Here is a search problem. Which of these 13 films that contain fluorine has an ionisation energy of 6.11 eV to within 0.20 eV? We answer it with Quantum ESPRESSO at the PBE level, one candidate after another.

Earlier calculations give the band gap for each candidate, as listed here.

```
candidate        crystal structure                    film  band gap (eV)
Cs2PdI2F4(100)                C2/m                   8.8 Å            1.2
Cs4RbF5(010)                  C2/m                   8.5 Å            4.3
BaClF(100)                  P4/nmm                   6.6 Å            4.7
PbF2(001)                     Pnma                  11.7 Å            4.4
Pb2PF(11-20)                  R-3m                   8.3 Å            0.4
YTeF(100)                   P4/nmm                  12.2 Å            0.9
LuF3(0001)                   P-3c1                   6.8 Å            6.6
YF3(010)                      Pnma                  10.4 Å            7.2
Pb2ClOF(110)                  Cmme                   8.0 Å            2.5
LiAgF2(110)                 Pmn2_1                   8.5 Å            1.8
Sr4N2ClF(11-20)                  –  8 Å, Cl at the surface            0.7
Li2HfF6(11-20)               P-31m                  10.1 Å            4.8
Na2ClF(110)                 P4/mmm                   5.3 Å            5.1
```

This trend holds for films that contain fluorine in earlier results: a larger band gap mostly comes with a higher ionisation energy. It helps us decide which candidate to try.

First up is Li2HfF6(11-20), with a result of 7.61 eV.

That's above the target. Next is LiAgF2(110), whose band gap is smaller at 1.8 eV, and it gives 6.47 eV.

A straight line through the last two results puts the target at a band gap of about 0.9 eV. Of the remaining candidates, YTeF(100) comes nearest (0.9 eV), and it gives 4.57 eV.

Drawing a straight line through the last two points, we expect the target near a band gap of 1.6 eV. The closest candidate left is Cs2PdI2F4(100), at 1.2 eV. Its result is 6.16 eV.

This crystal meets the target, and we have found it after four runs.